## Finding a crystal with a wanted effective hole mass among crystals of four elements

I searched 15 crystals of four elements for an effective hole mass of 2.82 mₑ, allowing 0.10 mₑ. The calculations were made with PBEsol in SIESTA, one candidate after another. For the structures themselves, I relied on an earlier relaxation with PBE.

The table below lists the band gap of each candidate, as known from earlier calculations.

| candidate | structure | band gap (eV) |
|---|---|---|
| Sc2Zn2CdO6 | R3m | 1.31 |
| TaNbH2O6 | R3 | 2.31 |
| Ga2B3P2N3 | Cm | 1.02 |
| NaLiNb2O6 | R3 | 3.13 |
| ScGaSnO5 | P2/m | 1.86 |
| ScAl2BiO6 | R32 | 2.32 |
| Cs2Pb2I3Cl3 | Pmm2 | 1.82 |
| KScZr2O6 | Amm2 | 3.28 |
| CaYGaO4 | I4mm | 3.71 |
| TiZnNiO4 | Imma | 0.54 |
| LaScAl2O6 | P-3m1 | 3.37 |
| LaY2NbO7 | Cmcm | 2.92 |
| SiGeSn2O8 | Immm | 0.83 |
| CaZnCd2O4 | P3m1 | 0.58 |
| Al2GaIn3N6 | C2/m | 0.99 |

For crystals of four elements, earlier results indicate that the effective hole mass is mostly larger where the band gap is larger. The choice of candidates followed this.

The first calculation, for Sc2Zn2CdO6, gave 0.81 mₑ. This value is too low. A larger band gap was called for, so I chose NaLiNb2O6, at 3.13 eV, which gave 2.82 mₑ. This crystal is therefore the one sought, found after two runs.